The goal is an effective hole mass of 2.279 mₑ, within 0.030 mₑ, among 8 crystals of four elements. The candidates are calculated one by one with r2SCAN in VASP 6.6.1.

Earlier calculations already give the minimum direct gap of each candidate, as listed in the table below.

```
candidate              minimum direct gap (eV)
AlGaInAs3 (Imm2)                          0.96
LaYSc2O6 (Cm)                             3.92
AlBSbP (P3m1)                             1.39
Ba3Ta2SnO9 (P6_3/mmc)                     2.58
Al2GaIn5Te8 (C2)                          1.01
Al2GaIn2As5 (R3m)                         0.61
YSc2Al2N5 (C2/m)                          1.61
Mg7Te5SeS (Cm)                            2.72
```

The choice is guided by a pattern seen in earlier results for crystals of four elements: a larger minimum direct gap mostly comes with a larger effective hole mass.

The first candidate is Al2GaIn5Te8, and its effective hole mass comes out as 0.289 mₑ.

Below target. A candidate with a larger minimum direct gap is taken: LaYSc2O6, minimum direct gap = 3.92 eV, giving 2.263 mₑ.

With this result the search is complete, as this crystal is the one we set out to find.